To find the share of In replaced by La at which the lattice parameter a of ScIn3O6 (R3) comes to 5.961 Å (within 0.030 Å), I ran PBEsol calculations in VASP. Keep in mind that calculations could only be done for 0, 33.3, 66.7 and 100 %.

A first run at 66.7 % yields 5.789 Å. To see which way to go from a value that is too low, a second run at 100 % is needed. It gives 5.977 Å. That matches 5.961 Å within tolerance, so the search is done. To hit 5.961 Å exactly, interpolation between runs suggests about 97.2 %.